We are looking among 13 crystals that contain fluorine for one with a band gap of 7.59 eV, give or take 0.30 eV. Candidates are calculated one by one with LDA in VASP. The crystal structures had been relaxed beforehand with PBEsol. Here is the known mean atomic mass for every candidate.

| candidate | structure | mean atomic mass (u) |
|---|---|---|
| NaAsF6 | Fm-3m | 26.49 |
| CsHClF | Ima2 | 47.09 |
| NbPF | Cmmm | 47.63 |
| LiMg5O3F5 | R3m | 19.39 |
| CdSnF6 | R-3 | 43.14 |
| CaF2 | Pnma | 26.02 |
| NaIO2F2 | Cmcm | 36.65 |
| MgTiF6 | R-3 | 23.27 |
| CsTiTlF6 | P3m1 | 55.46 |
| Ba2Hf2P3F3 | P-6m2 | 78.16 |
| CrSnF6 | R-3 | 35.59 |
| Ba3In2O5F2 | I4/mmm | 63.30 |
| CaF2 | fluorite | 26.02 |

Among crystals that contain fluorine, those with a higher mean atomic mass mostly have a smaller band gap, judging by earlier results. That shapes which candidate we try.

Our first run is on CsTiTlF6, which gives 3.95 eV.

We fell short, so the next pick has a lower mean atomic mass. That is CaF2 (Pnma), with 26.02 u, giving 7.57 eV.

That matches the target of 7.59 eV, and the search ends with this crystal.